For MgSnPbBr6 (P312), the pressure giving a volume per atom of 30.36 Å³ within 0.20 Å³ is sought through LDA calculations in SIESTA. We considered exclusively the values 0, 2, 4, 6 and 8 GPa.

We start at 6 GPa and obtain 26.80 Å³. The value so far is too low. Since pressure lowers the volume per atom, the next run uses 4 GPa and gives 27.76 Å³. From a straight line through the two latest results, the target lies near -1.4 GPa. We use 0 GPa, the closest setting, and obtain 30.30 Å³. Agreement with the target of 30.36 Å³ is within the tolerance, which concludes the search after three runs.